At which biaxial strain in the (0001) plane does the mean nearest-neighbour distance of TaNi6W (P-6m2) reach 2.5047 Å, within 0.0030 Å? r2SCAN calculations in VASP are used to find out. Calculations are available only at -2.4, -1.6, -0.8 and 0 %.

A first calculation at −2.4 % returns 2.4460 Å. The value so far is too low. Since stretching a crystal usually moves its atoms apart, the next run uses −1.6 %, which gives 2.4659 Å. The last two runs, joined by a straight line, point to about −0.04 %. At 0 %, the nearest setting available, the result is 2.5052 Å. This is within the tolerance, so the search ends after three runs.

For reference, the full sequence of runs is tabulated below.

<table>
<tr><th>strain (%)</th><th>mean nearest-neighbour distance (Å)</th></tr>
<tr><td>−2.4</td><td>2.4460</td></tr>
<tr><td>−1.6</td><td>2.4659</td></tr>
<tr><td>0</td><td>2.5052</td></tr>
</table>